# Searching crystals that contain aluminium for a target degree of spin polarisation near the Fermi level

The aim is to find, among 9 crystals that contain aluminium, one whose degree of spin polarisation near the Fermi level is 91.67 % within 3.00 %. Candidates are done one at a time, with r2SCAN+rVV10 in the unnamed plane-wave code.

Known beforehand is the mean atomic mass of every candidate:

\begin{tabular}{lr}
\hline
candidate & mean atomic mass (u) \\
\hline
Cr2AlN (P6\_3/mmc) & 36.2 \\
Al2CoAg (P4/mmm) & 55.2 \\
Mn6AlNi (Pm-3) & 51.9 \\
TiAl2Co (I4/mmm) & 40.2 \\
AlFe2Mo (Heusler) & 58.7 \\
TiAl2Ir (I4/mmm) & 73.5 \\
AlCo2Mo (Heusler) & 60.2 \\
MnAl (P4/mmm) & 41.0 \\
AlFeCo2 (Heusler) & 50.2 \\
\hline
\end{tabular}

Among crystals that contain aluminium, those with a higher mean atomic mass mostly have a higher degree of spin polarisation near the Fermi level. Earlier results show this. The search uses it.

First comes MnAl, with a degree of spin polarisation near the Fermi level of 45.47 %.

This is below the target. A candidate with a higher mean atomic mass is needed, and AlFe2Mo (58.7 u) is chosen. It gives 90.58 %.

This crystal meets the target of 91.67 %. The search stops here.